Finding a target formation energy among crystals that contain indium

Which of 11 crystals that contain indium has a formation energy of -0.355 eV/atom, within 0.070 eV/atom? The formation energy is calculated for one candidate at a time, with LDA in VASP.

Below is the mean nearest-neighbour distance of each candidate, taken from earlier calculations.

| candidate | mean nearest-neighbour distance (Å) |
|---|---|
| InBi2N3 (P-3m1) | 2.4408 |
| Na3InSe2 (Pmmm) | 2.7283 |
| GaIn2Sb3 (Imm2) | 2.6838 |
| Al4GaInN6 (P3m1) | 1.9020 |
| InHO2 (Pmn2_1) | 1.4334 |
| TaInGe2O6 (Fm-3m) | 2.1347 |
| In2TeS (Ama2) | 2.7525 |
| Zn2InAgSe4 (Pm) | 2.4440 |
| NaZn2In2 (I4/mmm) | 2.7947 |
| Sc2InN3 (P-3m1) | 2.2313 |
| AlInAsP (Pm) | 2.4307 |

Among crystals that contain indium, a larger mean nearest-neighbour distance mostly goes with a higher formation energy. Earlier results show this. We use it to pick the next candidate.

The first candidate is GaIn2Sb3. Its formation energy comes out at -0.090 eV/atom.

That is too high. So a crystal with a smaller mean nearest-neighbour distance comes next: InBi2N3, whose mean nearest-neighbour distance is 2.4408 Å. It gives 0.365 eV/atom.

This goes against the rule of thumb. InBi2N3 moved the result away from the target. Other factors matter besides mean nearest-neighbour distance. The search continues. As the value is too high, TaInGe2O6 is calculated next, its mean nearest-neighbour distance being smaller at 2.1347 Å. The result is -1.749 eV/atom.

By a straight line through the last two points, the target needs a mean nearest-neighbour distance near 2.3365 Å. AlInAsP is closest, at 2.4307 Å, and gives -0.346 eV/atom.

It meets the tolerance. This crystal is the answer, found after four runs.